**Finding the right pressure for a target volume per atom in ScTaO4 (Pc)**

Using vdW-DF-C09 in SIESTA, I looked for the pressure at which the volume per atom of ScTaO4 (Pc) equals 10.694 Å³ to within 0.040 Å³. I could only run the calculations at 0, 3, 6 and 12 GPa, so the answer has to come from those settings.

My first run, at 6 GPa, gives 10.300 Å³.

So far the value was too low. It is well established that pressure lowers the volume per atom, so the next setting to try was 0 GPa, and it gave 10.682 Å³. This is within the tolerance, so the search is over.